Which of 13 crystals of space group R3m has a maximum zone-centre phonon frequency without LO shift of 282 cm⁻¹, within 20 cm⁻¹? The maximum zone-centre phonon frequency without LO shift is calculated with PBE in VASP 6.6.1, one candidate at a time.

Candidates and their bulk modulus, known from earlier calculations:

| candidate | bulk modulus (GPa) |
|---|---|
| GaAlN2 | 182.50 |
| LiYTe2 | 18.10 |
| ZnGeN2 | 144.58 |
| MgZn4S5 | 66.11 |
| AlBSbP | 85.10 |
| MnCdSe2 | 47.42 |
| AlGa4As5 | 62.22 |
| Al7As5P2 | 71.42 |
| Ti2InNi2P | 133.44 |
| MgAlGaSe4 | 34.40 |
| Si3Sn | 68.31 |
| Zn2BeHg2Te5 | 40.50 |
| TaMoN | 281.98 |

The choice is guided by earlier results for crystals of space group R3m: where the bulk modulus is higher, the maximum zone-centre phonon frequency without LO shift is mostly higher as well.

The search starts with ZnGeN2, which gives 741 cm⁻¹.

The result exceeds the target, so the search moves to a lower bulk modulus: LiYTe2 (18.10 GPa) yields 273 cm⁻¹.

This is the crystal the search was for, and no further candidate is checked.